Among 14 crystals that contain titanium, we search for one with a density of states near the Fermi level of 0.841 states/eV per atom within 0.020 states/eV per atom, calculating each candidate separately with r2SCAN in GPAW. Values of mean nearest-neighbour distance from earlier calculations are collected for all candidates in the following table.

```
candidate              mean nearest-neighbour distance (Å)
TiMoN2 (P-3m1)                                        2.14
Hf2Ti4CN (P-3m1)                                      2.35
TiMoSi (half-Heusler)                                 2.58
TiMoSiC (R3m)                                         2.25
Ti3Nb3C4 (P-3m1)                                      2.13
Ti2AlCu (Cmmm)                                        2.70
Ti2TaPd3Si3 (Amm2)                                    2.50
TiNbCN (P4/mmm)                                       2.18
TiAlCN (R3m)                                          2.07
TiCoSi2Ge2 (R3m)                                      2.38
ZrTiNbN3 (Imm2)                                       2.17
La2TiRuO6 (P4/mmm)                                    2.10
TiGaNi2 (Heusler)                                     2.53
Y3TiO6 (P-62m)                                        2.06
```

Earlier results for crystals that contain titanium show that those with a larger mean nearest-neighbour distance mostly have a higher density of states near the Fermi level. This was used to guide the choice of the next candidate.

Starting with Ti2TaPd3Si3, the calculated density of states near the Fermi level is 0.443 states/eV per atom. The value lies below the target. The next candidate, TiMoSi, has a larger mean nearest-neighbour distance of 2.58 Å and gives 0.847 states/eV per atom. This is within the tolerance, and the search ended after two runs with this crystal.